### Targeting a prescribed band gap of Sc2AlGaN4 (P3m1) via the biaxial strain in the (0001) plane

We determine the biaxial strain in the (0001) plane at which the band gap of Sc2AlGaN4 (P3m1) reaches 2.58 eV within 0.01 eV, using PBEsol calculations in ABINIT. Calculations are available only at the following settings: -0.8, 0, +0.8 and +1.6 %.

The first run, at 0 %, gives 2.62 eV. This is above the target. A second run at +0.8 % establishes the direction and gives 2.58 eV. This lies within the tolerance, and the search ends.